## Finding the share of Sc replaced by Al that gives ScNi (CsCl type) a chosen maximum zone-centre vibration frequency

Which share of Sc replaced by Al gives ScNi (CsCl type) a maximum zone-centre vibration frequency of 328.2 cm⁻¹, within 5.0 cm⁻¹? To find out, we calculate the maximum zone-centre vibration frequency with PET-OMAD-S in UPET at several settings. We can carry out runs at 0, 33.3, 66.7 and 100 % and at no other settings.

The first run, at 33.3 %, gives 280.4 cm⁻¹. Too low, then. One point says nothing about direction, so we add a run at 0 % and obtain 237.9 cm⁻¹.

The last two points, joined by a straight line, reach the target at about 71 %. At 66.7 %, the nearest setting, the result is 303.7 cm⁻¹. Drawing a straight line through the last two results, we expect the target at roughly 92 %. We run at 100 %, the closest available setting, and obtain 329.4 cm⁻¹. The search is finished, since this value is close enough to 328.2 cm⁻¹. It took four runs.